We want the biaxial strain in the (0001) plane at which GaIn3P4 (R3m) has a volume per atom of 23.57 Å³, give or take 0.01 Å³. The runs below use CHGNet 0.3.0+D3(BJ) in the chgnet package. Only the following settings are available for the runs: -2.4, -1.6, -0.8 and 0 %.

The run at −2.4 % is the starting point, and it yields 23.34 Å³. At this point the result is too low. The physics helps here: stretching a crystal usually gives it more volume. So −1.6 % is the sensible next step, and it returns 23.42 Å³. A linear estimate from the last two runs says about −0.10 %. So the next run is at 0 %, the nearest available, giving 23.57 Å³. The result is within the tolerance around the target, which ends the search after three runs.